Finding the biaxial strain in the (110) plane that gives Na2Se (antifluorite) a chosen Poisson's ratio

The question here is which biaxial strain in the (110) plane sets the Poisson's ratio of Na2Se (antifluorite) to 0.258, within 0.002, and we answer it with PBEsol calculations in Quantum ESPRESSO. Only the settings -2, -1, 0, +1 and +2 % are open to calculation.

At 0 %, the first run yields 0.248.

To find the direction from a value that is too low, we add a run at -2 %, which yields 0.266.

A linear estimate from the last two runs places the target near -1.1 %. We run at -1 %, the closest setting available, and obtain 0.257.

This is close enough to the target of 0.258, which ends the search after three runs.

For reference, the table below collects every run from the preceding paragraphs in chronological order.

\begin{tabular}{lr}
\hline
strain (\%) & Poisson's ratio \\
\hline
0 & 0.248 \\
-2 & 0.266 \\
-1 & 0.257 \\
\hline
\end{tabular}